This section describes a search among 13 crystals that contain chromium for an elastic constant C33 of 58.04 GPa (tolerance 10.00 GPa). Candidates were calculated sequentially with MACE-MPA-0 in MACE 0.3.16.

Earlier calculations provide the volume per atom for every candidate. These values are collected in the following table.

| candidate | structure | volume per atom (Å³) |
|---|---|---|
| Cr2Fe2C | P4/mmm | 10.64 |
| Cr3SnP | P-42_1m | 15.39 |
| CrGaO3 | R3c | 10.16 |
| Ta5Cr5N12 | P321 | 10.09 |
| TaCrCo | P3m1 | 13.63 |
| Rb3Cr2AgO8 | P-3m1 | 18.71 |
| TaCr2W2 | I4/mmm | 14.88 |
| TiCr2WC2 | P4mm | 10.84 |
| TaCrMo2N4 | P-6m2 | 9.95 |
| CrInO3 | R3c | 11.52 |
| Ba2MnCrO6 | P4/mmm | 13.06 |
| NbCrCN | P3m1 | 9.70 |
| VCr3Si4 | R3 | 12.64 |

Among crystals that contain chromium, a larger volume per atom has in earlier results mostly gone with a lower elastic constant C33. The selection of candidates was guided accordingly.

1. We began with Cr3SnP, obtaining an elastic constant C33 of 209.42 GPa.
2. As the result exceeds the target, we turned to Rb3Cr2AgO8, whose volume per atom is larger (18.71 Å³). The calculated value is 57.78 GPa.

The search thus ends with this crystal, whose value agrees with the target of 58.04 GPa within the tolerance.